Using PBEsol in GPAW 26.7.0, we search for the biaxial strain in the (0001) plane at which the density of TaN (WC type) lies within 0.040 g/cm³ of 15.439 g/cm³. Runs are available only at -3, -2, -1 and 0 %, and no intermediate settings may be used.

Starting at −3 %, we find 15.954 g/cm³. At this stage the value is too high. It is known that stretching a crystal usually lowers its density, and so the setting −2 % should bring the value closer to the target. The run gives 15.697 g/cm³. From a linear estimate through the last two runs, the target should lie near −1.0 %. The closest setting on offer is −1 %, which gives 15.444 g/cm³. The result lies within the tolerance, and the search for 15.439 g/cm³ is complete after three runs.

The following table brings the runs together in the order in which they were made, so the steps of the exercise can be followed at a glance.

```
strain (%)	density (g/cm³)
-3	15.954
-2	15.697
-1	15.444
```